The aim here is to find the strain along [100] under uniaxial stress that gives GeSnO4 (Cmmm) a maximum zone-centre phonon frequency without LO shift of 763.06 cm⁻¹, within 1.00 cm⁻¹. All runs use PBEsol, in VASP. The available runs are limited to 0, +1.5, +3 and +4.5 %.

The search starts at 0 %. This gives 773.52 cm⁻¹.

Too high a result at the end of the range leaves only one direction open. The first run gave such a result. The next run therefore uses +1.5 %. It yields 762.44 cm⁻¹. This is within the tolerance. The search ends here.